Target: a density of states near the Fermi level of 0.564 states/eV per atom (within 0.007 states/eV per atom) for CoPtO2 (R-3m). The thickness of a film with (11-20) faces is varied and each setting is calculated with rev-vdW-DF2 in CP2K. Structures used here come from an earlier relaxation with PBE. Calculations are available only at 4.3, 5.7, 7.1 and 8.6 Å.

The search begins at 4.3 Å with a result of 0.880 states/eV per atom. A value above the target at the end of the range leaves only one direction open. The run with 5.7 Å comes next and gives 0.627 states/eV per atom. The last step went the right way but not far enough, so 7.1 Å is next. It gives 0.565 states/eV per atom. This satisfies the tolerance. No more settings are tried.